Memo: Young's modulus requirement and candidate selection among crystals of space group I4mm

To find which of 14 crystals of space group I4mm reaches a Young's modulus of 103.1 GPa (within 10.0 GPa), candidates were run one by one with PET-OMAD-S in UPET 0.3.1.

The table below lists the mean nearest-neighbour distance of each candidate, taken from earlier calculations.

```
candidate    mean nearest-neighbour distance (Å)
CuAgAu                                      2.67
SrMg2AlIn                                   2.92
K4Li4Se3S                                   2.79
LaIrSi3                                     2.52
Ba3Zr2Te3S4                                 2.76
K3NaMg4Sb4                                  3.11
HfTaNbC3                                    2.22
Ti2VCN2                                     2.05
Hf2NbCN2                                    2.22
TiTaNbC3                                    2.16
CaIrSi3                                     2.49
CuAgRu                                      2.61
Zr2NbCN2                                    2.23
TaNbVC3                                     2.12
```

Within crystals of space group I4mm, the mean nearest-neighbour distance and the Young's modulus have tended to move in opposite directions: those with a larger mean nearest-neighbour distance mostly have a lower Young's modulus. This informs the choice. A first calculation for TaNbVC3 returns 412.8 GPa. That is too high, so a crystal with a larger mean nearest-neighbour distance is next: Ba3Zr2Te3S4, with a mean nearest-neighbour distance of 2.76 Å. It gives 43.5 GPa. Drawing a straight line through the last two points places the target near a mean nearest-neighbour distance of 2.66 Å. CuAgAu (2.67 Å) is nearest among those left and gives 107.4 GPa. That matches the target of 103.1 GPa, and the search ends after three runs.